To find which of 10 crystals of three elements has a maximum zone-centre phonon frequency without LO shift of 398.42 cm⁻¹ within 20.00 cm⁻¹, candidates are calculated one at a time with PBEsol in CP2K 2026.2.

Earlier calculations provide the mean nearest-neighbour distance for all candidates, shown in the table.

| candidate | mean nearest-neighbour distance (Å) |
|---|---|
| RbIn3Se2 (P6/mmm) | 3.1460 |
| RuMo2N3 (P-6m2) | 2.1239 |
| Ca3SnO (Pm-3m) | 2.6092 |
| LuPtSb (half-Heusler) | 2.8085 |
| NbSiBi (P4/nmm) | 2.7500 |
| AlGaS3 (R-3) | 2.3784 |
| KPb2Br5 (I4/mcm) | 3.0621 |
| ScGaO3 (R-3c) | 1.9804 |
| Ge3SnS4 (Pmmm) | 2.7156 |
| LiNiSn2 (P-3m1) | 2.6387 |

The choice is guided by a trend seen in earlier results for crystals of three elements: those with a larger mean nearest-neighbour distance mostly show a lower maximum zone-centre phonon frequency without LO shift. For the first candidate, RbIn3Se2, the result is 146.01 cm⁻¹. The value falls short of the target. Next is LiNiSn2, which has a smaller mean nearest-neighbour distance (2.6387 Å), and it gives 354.62 cm⁻¹. A straight line through the last two results puts the target at a mean nearest-neighbour distance of about 2.5322 Å. Among the crystals left, Ca3SnO comes nearest, at 2.6092 Å, and gives 314.91 cm⁻¹. The result for Ca3SnO moved away from the target, against the rule of thumb, so the mean nearest-neighbour distance is not all that counts. The search continues. Since the value is too low, the search turns to a smaller mean nearest-neighbour distance, choosing AlGaS3 (2.3784 Å). It gives 394.68 cm⁻¹. Since the value is within the tolerance, this crystal is the answer, and no further crystals need to be checked.